This search covers 9 crystals of four elements. The goal is a density of 10.51 g/cm³ within 0.20 g/cm³, and we calculate candidates one at a time using PET-OMat-S in UPET 0.3.1.

The mean atomic mass of each candidate is known beforehand and is shown below.

```json
[
  {"candidate": "LiMnRhO4 (Imma)", "mean atomic mass (u)": 33},
  {"candidate": "Sn2Pb2TeSe3 (Pmmm)", "mean atomic mass (u)": 127},
  {"candidate": "CrFePd2P2 (P-62m)", "mean atomic mass (u)": 64},
  {"candidate": "HfPdTe2S2 (P2/m)", "mean atomic mass (u)": 101},
  {"candidate": "Al4CoNiPt2 (Amm2)", "mean atomic mass (u)": 77},
  {"candidate": "Sr2RuBiO6 (Fm-3m)", "mean atomic mass (u)": 58},
  {"candidate": "NaInPtPb (F-43m)", "mean atomic mass (u)": 135},
  {"candidate": "Zn2HgSeS2 (P3m1)", "mean atomic mass (u)": 79},
  {"candidate": "Ba2HfTiO6 (Amm2)", "mean atomic mass (u)": 60}
]
```

To pick the next candidate, it helps that in earlier results for crystals of four elements, those with a higher mean atomic mass mostly had a higher density.

Our first calculation is for Sn2Pb2TeSe3 and gives 6.97 g/cm³. That is too low, so a crystal with a higher mean atomic mass is next: NaInPtPb, whose mean atomic mass is 135 u. It gives 10.48 g/cm³. That matches the target of 10.51 g/cm³, and the search ends after two runs.